Target mean nearest-neighbour distance of NbAl3 (I4/mmm): determination of the strain along [001] under uniaxial stress

At which strain along [001] under uniaxial stress does the mean nearest-neighbour distance of NbAl3 (I4/mmm) reach 2.7009 Å, within 0.0006 Å? Calculations with r2SCAN in VASP 6.6.1 answer this. Calculations are available only at 0, +1.2, +2.4 and +3.6 %.

The first run, at 0 %, gives 2.7086 Å. Since the first run, at an extreme setting, came out too high, only the settings on one side remain. Setting +1.2 % follows and gives 2.7043 Å. By a straight line through the last two results, the target lies at about +2.1 %. Run at the nearest setting, +2.4 %: 2.7006 Å. This meets the target within the tolerance, and no further runs are needed.